The aim was to find, among 14 crystals of four elements, one whose mean nearest-neighbour distance is 2.15 Å to within 0.03 Å. I used PET-OMat-S in UPET and calculated one candidate at a time. Below, each candidate is listed with its known mean atomic mass.

```
candidate     structure  mean atomic mass (u)
In2NiCu2Ag        P-6m2                 87.22
Ti2Al9Ni2Cu2       P3m1                 38.87
AlGa2In3As6        P3m1                 80.03
NaLiI6O16           P-4                 43.64
Mg2Cd2TeSe3         R3m                 79.74
LiAlAgAu          F-43m                 84.69
YSc4GaN6           P4mm                 35.21
FeCoRuGe           R-3m                 72.12
Li2ScInI6         Fm-3m                 93.51
AlIn3Bi2Sb2          Cm                129.12
NbCrMo4N6          P3m1                 51.06
K2ScAuCl6         Fm-3m                 53.28
MgSnPbS3           P3m1                 74.40
HfTiCo2Si2       P2_1/m                 66.73
```

Among crystals of four elements, earlier results show that those with a higher mean atomic mass mostly have a larger mean nearest-neighbour distance. I used this to guide the choice.

My first calculation was for AlIn3Bi2Sb2. The result is 2.82 Å.

That is too high, so I turned next to a crystal with a lower mean atomic mass: Mg2Cd2TeSe3, whose mean atomic mass is 79.74 u. It gives 2.65 Å.

The result lies above the target, so the next candidate was NaLiI6O16, with a lower mean atomic mass of 43.64 u. Its result is 1.89 Å.

A straight line through the last two results puts the target at a mean atomic mass of about 55.99 u. Of the remaining candidates, K2ScAuCl6 comes closest (53.28 u), and it gives 2.76 Å.

The linear estimate from the last two results is a mean atomic mass of about 46.52 u. Among the remaining crystals, NbCrMo4N6 with 51.06 u is nearest, and its result is 2.15 Å.

This is the crystal sought, with a value that matches 2.15 Å within the tolerance.